Goal: a density of 3.32 g/cm³ for Si11Ge5 (Pm), within 0.01 g/cm³, by tuning the biaxial strain in the (010) plane. Calculations: PBE in VASP 6.6.1. I can only run the calculations at -2, -1, 0, +1 and +2 %.

Run 1 at 0 %: 3.27 g/cm³. So far the result is too low. I know that stretching a crystal usually lowers its density, so the next setting to try was -2 %. It gave 3.37 g/cm³.

By a straight line through the last two results, the target lies at about -1.0 %. I ran the nearest setting, -1 %, and got 3.32 g/cm³. This is within tolerance, so the search ends after three runs.